## Finding the biaxial strain in the (0001) plane that gives Bi3Sb (R3m) a chosen volume per atom

What biaxial strain in the (0001) plane gives Bi3Sb (R3m) a volume per atom of 33.7 Å³, within 0.1 Å³? PET-OMAD-S calculations in UPET 0.3.1 provide the answer. Calculations are available only at 0, +0.5, +1 and +1.5 %.

A first run at 0 % yields 33.3 Å³.
+0.5 % comes next and gives 33.4 Å³. It was chosen because the value so far is too low and stretching a crystal usually gives it more volume.
Since the last step fell short, the search moves on to +1.5 %, which gives 33.7 Å³.
The result is within the tolerance, and no further run is needed.

The table below lists all runs in the order in which they were made.

| strain (%) | volume per atom (Å³) |
|---|---|
| 0 | 33.3 |
| 0.5 | 33.4 |
| 1.5 | 33.7 |